This report follows a search among 8 films with (110) faces. The target is an ionisation energy of 7.32 eV within 0.20 eV, and we calculate each candidate with PBE0@PBE in GPAW 26.7.0. These calculations start from structures that we relax beforehand with r2SCAN.

For each candidate, the band gap is already known from earlier calculations:

| candidate | crystal structure | film | band gap (eV) |
|---|---|---|---|
| LiSi2N3(110) | Cmc2_1 | 13.8 Å | 5.78 |
| MgTe(110) | rock salt | 16.7 Å | 1.83 |
| SiGeO4(110) | C222_1 | 14.9 Å | 6.98 |
| ZnS(110) | zinc blende | 9.5 Å | 4.29 |
| ZrSiO4(110) | I4_1/amd | 7.0 Å | 6.95 |
| ZrGeTe4(110) | Cmc2_1 | 7.7 Å | 1.64 |
| SiGe(110) | zinc blende | 7.8 Å, H-capped | 2.49 |
| Li2SiO3(110) | Cmc2_1 | 14.0 Å | 6.58 |

Earlier results for films with (110) faces show that those with a larger band gap mostly have a higher ionisation energy, and this guides the choice.

1. We start with ZrGeTe4(110), which gives 5.38 eV.
2. Too low. We therefore turn to ZnS(110), whose band gap is larger at 4.29 eV, and obtain 7.23 eV.

This crystal is the one the search looks for, so it ends here.